**Screening crystals of two elements for a wanted value of band gap**

The task is to pick from 15 crystals of two elements one whose band gap is 1.390 eV, to within 0.300 eV. I run TPSS calculations in Quantum ESPRESSO 7.5 for one candidate after another. The structures used here had already been relaxed with r2SCAN. Below is the mean atomic mass of every candidate, known before the search.

```
candidate    structure  mean atomic mass (u)
K2S3            Cmc2_1                    35
LiF           wurtzite                    13
LiBr         rock salt                    43
LiF        zinc blende                    13
LaB6             Pm-3m                    29
CaBr2             Pnnm                    67
TaMo3       Cu3Au type                   117
Cs2O              R-3m                    94
BaH2          fluorite                    46
NbMo              R-3m                    94
ZnS        zinc blende                    49
ZrAg              R-3m                   100
BeF2            P6_222                    16
CdF2            P3_121                    50
MgO           wurtzite                    20
```

In earlier results for crystals of two elements, the band gap is mostly smaller when the mean atomic mass is higher. This tells me which candidate to try.

My first choice is MgO, which gives 3.705 eV.

The value is too high, so the next candidate is BaH2, with a higher mean atomic mass of 46 u. It yields 1.898 eV.

I draw a straight line through the last two results. It meets the target at a mean atomic mass near 53 u, so I take CdF2, with 50 u, and get 2.455 eV.

The value for CdF2 moved the wrong way. The mean atomic mass is clearly not the only thing that counts, and I continue. To bring the value down I need a higher mean atomic mass, so I calculate CaBr2 (67 u) and find 4.901 eV.

With CaBr2 I went further from the target, contrary to the rule of thumb. The mean atomic mass alone does not decide the matter, and I go on. To bring the value down I need a higher mean atomic mass, so I calculate ZrAg (100 u) and find 0.000 eV.

Since that falls short, I pick Cs2O, with the lower mean atomic mass of 94 u. Its result is 1.211 eV.

This crystal is the answer, and I need no further candidates.